# Crystals of two elements screened for a prescribed elastic constant C13

This section describes a search among 9 crystals of two elements for an elastic constant C13 of 116.0 GPa, with a tolerance of 5.0 GPa. Calculations are performed with PET-MAD-S 1.6 in UPET 0.3.1, one candidate at a time.

Earlier calculations provide the volume per atom for each candidate. These values are collected below.

\begin{tabular}{lrr}
\hline
candidate & structure & volume per atom (Å³) \\
\hline
NbZn & P4/mmm & 15.85 \\
Al3W2 & I4/mmm & 15.22 \\
Nb4Cu3 & P6/mmm & 15.30 \\
InN & wurtzite & 15.54 \\
SiSn & P-3m1 & 26.97 \\
YMg2 & P6/mmm & 26.47 \\
CdO & P4\_2/mnm & 16.93 \\
CuO & wurtzite & 11.19 \\
V4N5 & I4/m & 9.01 \\
\hline
\end{tabular}

Candidates are selected using a trend found in earlier results for crystals of two elements: those with a larger volume per atom mostly have a lower elastic constant C13.

As the first candidate, CuO is calculated, and its elastic constant C13 comes out as 154.1 GPa.

The last result exceeds the target. A candidate with a larger volume per atom is therefore calculated: InN (15.54 Å³), which yields 91.6 GPa.

From the last two results, a linear estimate points to a volume per atom of roughly 13.84 Å³. Among those left, Al3W2 is closest with 15.22 Å³. It returns 117.4 GPa.

With this result inside the tolerance, the crystal is identified as the one sought, after three runs.